**Dependence of the lattice parameter b of Zr2HfTiO8 (Amm2) on pressure**

The pressure required for the lattice parameter b of Zr2HfTiO8 (Amm2) to reach 7.0557 Å, within a tolerance of 0.0070 Å, is located by a series of MACE-MPA-0 runs in MACE 0.3.16. Runs could be performed at 0, 4, 8, 12 and 16 GPa only.

At 0 GPa, a value of 7.1295 Å is obtained. Because pressure usually shortens the lattice parameters and the current value was too high, 8 GPa was chosen for the next run, giving 7.0551 Å. The tolerance is therefore satisfied, and the search was completed after two runs. By interpolating between the calculated points, a value of precisely 7.0557 Å is expected near 7.94 GPa.